This entry looks for the shear strain between [010] and [001] at which Fe5Ni4AgPt2 (Pmm2) has a mean nearest-neighbour distance of 2.5466 Å, within 0.0010 Å. The runs use PBEsol in VASP 6.6.1. The settings that can be computed are 0, +0.75, +1.5 and +2.25 %.

Starting at 0 % gives a value of 2.5486 Å. The search began at the end of the range. That first value was too high. So the remaining settings all lie on one side. Next comes +0.75 %, which gives 2.5433 Å. The results for 0 % and +0.75 % lie on either side of 2.5466 Å. These two settings are neighbours, so nothing lies between them. Neither is close enough. 0 % comes closest, with 2.5486 Å. Interpolating in a straight line gives about +0.28 %.